### Which of the films with (11-20) faces has the wanted ionisation energy

The task is to find, among 12 films with (11-20) faces, a crystal whose ionisation energy is 5.10 eV to within 0.07 eV. The ionisation energy is computed with RPBE in SIESTA 5.4.2, one crystal after another. The structures used here were not relaxed with the same method: they had been relaxed with PBE beforehand.

Earlier calculations give the band gap of each candidate, as listed in the table below.

```
candidate         crystal structure             film  band gap (eV)
GaAs(11-20)                wurtzite           12.2 Å            1.2
Cd5Se4S(11-20)                  R3m            4.3 Å            2.2
GaAlP2(11-20)                   R3m            5.8 Å            0.6
La2ZnP2Te(11-20)              P-6m2            4.6 Å            1.3
Mg2ZnCdS4(11-20)               P3m1            4.0 Å            3.4
ZnSiN2(11-20)                  P3m1            6.2 Å            1.4
In5As2P2N(11-20)                R3m            8.3 Å            0.9
Ga2O3(11-20)                    R-3           10.2 Å            2.1
Si3Ge2Sn(11-20)                P3m1  4.1 Å, H-capped            2.2
Ga2AsP(11-20)                   R3m            8.0 Å            1.3
Ba3SbN(11-20)              P6_3/mmc           11.4 Å            0.7
AlAs(11-20)                wurtzite            8.1 Å            1.8
```

Previous results for films with (11-20) faces indicate that the ionisation energy is mostly higher when the band gap is larger. That helps us choose among the candidates.

1. Starting with AlAs(11-20), we find an ionisation energy of 5.34 eV.
2. The value exceeds the target. Next is ZnSiN2(11-20), with a smaller band gap, namely 1.4 eV. The calculation gives 5.13 eV.

That makes it the crystal we set out to find.